Problem: find the share of N replaced by C for which the density of NbN (WC type) equals 8.112 g/cm³ within a tolerance of 0.040 g/cm³. Calculations use MACE-MPA-0 in MACE 0.3.16. Consider only 0, 25, 50, 75 and 100 %, since runs at any other setting are not possible here.

The first run, at 25 %, gives 7.972 g/cm³. This is too low. One run does not show which direction raises the value, so a second run is made at 0 %. It gives 8.133 g/cm³. Since this agrees with the target 8.112 g/cm³ within the tolerance, the search stops here.